Searching crystals that contain zinc for a target bulk modulus

Goal: among 10 crystals that contain zinc, one with a bulk modulus of 69.70 GPa, within 1.00 GPa. Candidates run one by one with Stillinger-Weber in LAMMPS 22 Jul 2025. The table gives the mean nearest-neighbour distance of each candidate, taken from earlier calculations.

```json
[
  {"candidate": "Zn2Hg2TeSeS2 (Pm)", "mean nearest-neighbour distance (Å)": 2.45},
  {"candidate": "ZnHg8Te6S3 (P31m)", "mean nearest-neighbour distance (Å)": 2.63},
  {"candidate": "ZnCdTe2 (P-4m2)", "mean nearest-neighbour distance (Å)": 2.69},
  {"candidate": "Zn4CdTeSe4 (Imm2)", "mean nearest-neighbour distance (Å)": 2.50},
  {"candidate": "ZnCdHg2Te4 (I-42m)", "mean nearest-neighbour distance (Å)": 2.71},
  {"candidate": "Zn3Hg3Se2S4 (P3m1)", "mean nearest-neighbour distance (Å)": 2.43},
  {"candidate": "Zn2CdHgSe3S (Pm)", "mean nearest-neighbour distance (Å)": 2.47},
  {"candidate": "ZnCd2S3 (P3m1)", "mean nearest-neighbour distance (Å)": 2.43},
  {"candidate": "Zn3Cd4S7 (Imm2)", "mean nearest-neighbour distance (Å)": 2.42},
  {"candidate": "Zn3Hg3SeS5 (P3m1)", "mean nearest-neighbour distance (Å)": 2.40}
]
```

In earlier results for crystals that contain zinc, the bulk modulus is mostly lower when the mean nearest-neighbour distance is larger. This is used to pick candidates. First candidate: Zn4CdTeSe4, bulk modulus 65.27 GPa. The result is too low, so Zn2Hg2TeSeS2 follows, its mean nearest-neighbour distance smaller at 2.45 Å. Result 69.28 GPa. That meets the target. The search ends with this crystal after two runs.